We want the share of Cd replaced by Mg at which ZnCd2HgTe4 (I-4) has an effective hole mass of 0.12 mₑ, to within 0.01 mₑ, and we find it with PBE calculations in VASP. The choice is limited to the settings that can actually be calculated, namely 25, 50, 75 and 100 %.

At 50 %, the first calculation comes out at 0.16 mₑ. The value is above the target, and it is not yet clear which way the setting should change. At 25 % the result is 0.12 mₑ. That is within the tolerance, so the search ends here after two runs.